Question: which of 12 crystals that contain mercury has an effective electron mass of 0.50 mₑ, within 0.03 mₑ? Method: mBJ in VASP 6.6.1, one candidate per run. r2SCAN was used for the preceding structure relaxation. Earlier calculations provide these values of the minimum direct gap:

\begin{tabular}{lr}
\hline
candidate & minimum direct gap (eV) \\
\hline
Cd2HgSeS2 (Imm2) & 1.51 \\
Na2HgSe2 (I4/mmm) & 2.49 \\
Hg3SeS2 (R3) & 0.44 \\
AlAgHg2Se4 (I-42m) & 0.95 \\
HgPbS2 (P3m1) & 1.67 \\
CsHgAs3O6 (R3) & 3.04 \\
ZnHgTeSe (P3m1) & 0.52 \\
AgHgAsS3 (Cc) & 1.85 \\
Zn5HgSe6 (Pm) & 1.90 \\
ZnHgSe2 (Pmn2\_1) & 1.07 \\
Mg4ZnHgO6 (P-3m1) & 2.00 \\
Mg2Hg2SeS3 (P3m1) & 1.52 \\
\hline
\end{tabular}

The choice is guided by earlier results for crystals that contain mercury. In these, a larger minimum direct gap mostly comes with a larger effective electron mass.

Starting with CsHgAs3O6 gives 1.28 mₑ.

The result is above the target. The next candidate should have a smaller minimum direct gap. AlAgHg2Se4, at 0.95 eV, gives 0.13 mₑ.

Linear estimate from the last two results: minimum direct gap of about 1.62 eV. Nearest remaining candidate: HgPbS2, at 1.67 eV. Result: 0.30 mₑ.

A straight line through the last two results puts the target at a minimum direct gap of about 2.52 eV. Of the candidates left, Na2HgSe2 comes nearest, with 2.49 eV. It gives 0.43 mₑ.

Search closed without a match after four runs. The results so far and the search rule put the wanted minimum direct gap between 2.49 eV and 3.04 eV. No untried candidate has a minimum direct gap in that interval. The closest result was that of Na2HgSe2, at 0.43 mₑ.